Solution: choosing one of the crystals that contain potassium by its shear modulus

Problem: which of 16 crystals that contain potassium has a shear modulus of 25.52 GPa, within 4.00 GPa? I calculate the shear modulus with SevenNet-0 in SevenNet, one candidate at a time. For each candidate I already know the volume per atom from earlier calculations:

| candidate | structure | volume per atom (Å³) |
|---|---|---|
| KBa4P3O | I4/mcm | 30.287 |
| CsKPbH6O6 | R3 | 12.587 |
| KLaHf2O6 | P4/mmm | 14.046 |
| K2NbSbO6 | P4/mmm | 13.268 |
| K2Li8TaNbO10 | P1 | 11.402 |
| K3TaNb2O9 | Cm | 13.474 |
| KNaNbSbO6 | F-43m | 12.954 |
| KBa4Bi3O | I4/mcm | 39.868 |
| K2TaSbO6 | Fm-3m | 13.033 |
| KNaGa2O4 | P1 | 11.846 |
| K2ZnS2O6 | R-3m | 14.227 |
| CsK3Ag2Bi2 | Pm | 39.142 |
| KEuHfNbO6 | P4_2/mmc | 13.790 |
| RbKSn2O3 | R-3m | 23.386 |
| KAlTe2 | P3m1 | 39.676 |
| KLaTi2O6 | Pmm2 | 12.365 |

Among crystals that contain potassium, a larger volume per atom has mostly gone with a lower shear modulus in earlier results, and this guides my choice.

I start with KLaTi2O6, whose shear modulus comes out as 68.39 GPa. The value is too high, so the next candidate is RbKSn2O3, with a larger volume per atom of 23.386 Å³. It yields 12.89 GPa. The result is below the target. Next I try KLaHf2O6, whose volume per atom is smaller (14.046 Å³), and obtain 87.63 GPa. The result is above the target. Next I try K2ZnS2O6, whose volume per atom is larger (14.227 Å³), and obtain 23.14 GPa. This crystal is the answer, and I need no further candidates.